The aim is to find the biaxial strain in its plane at which the minimum direct gap of CdPbO2 (single layer) equals 3.79 eV to within 0.01 eV. Calculations were performed with HSE03 in VASP. All crystal structures were relaxed beforehand with PBEsol. Within this data set, the setting takes the values -2, -1, 0, +1 and +2 % only.

The initial calculation at 0 % yields 3.73 eV. This is below the target. A single run does not show which direction to take, so a second run was made at -2 %, giving 3.54 eV. A straight line through the last two runs reaches the target at about +0.6 %. The nearest available setting is +1 %, which gives 3.79 eV. With this result inside the tolerance, the search is complete. It required three runs.